The task in this exercise is to find the share of Pb replaced by Hg that brings the bulk modulus of PbTe (rock salt) to 48.0 GPa, to within 0.6 GPa, using r2SCAN as implemented in VASP. Calculations are available only at the following settings: 0, 25, 50, 75 and 100 %.

The first run, at 25 %, gives 42.4 GPa.

Because the result is too low and one run gives no direction, we add a run at 50 %, which yields 43.0 GPa.

Continuing in the same direction to 75 % gives 47.6 GPa.

This is within the tolerance, so the search ends.

The table below lists every run described above, in the order in which it was made.

\begin{tabular}{lr}
\hline
share replaced (\%) & bulk modulus (GPa) \\
\hline
25 & 42.4 \\
50 & 43.0 \\
75 & 47.6 \\
\hline
\end{tabular}